# Search for the biaxial strain in the (0001) plane that gives Pb5Te2Se2S (R3m) a target mean nearest-neighbour distance

The question is at which biaxial strain in the (0001) plane the mean nearest-neighbour distance of Pb5Te2Se2S (R3m) reaches 3.119 Å, within 0.002 Å. Calculations with PET-OMat-S in UPET 0.3.1 answer it. Calculations can be performed at -1.2, 0, +1.2 and +2.4 % and at no other setting.

The search starts at 0 %. The result is 3.125 Å.

The current value is too high. It is known that stretching a crystal usually moves its atoms apart. The next setting is chosen on that basis. The run uses -1.2 %. It gives 3.115 Å. Between -1.2 % and 0 % there is no further setting. Their results enclose the target of 3.119 Å. Each result is outside the tolerance. The nearest is -1.2 %. It gives 3.115 Å. The target would be reached at about -0.7 % on a straight line.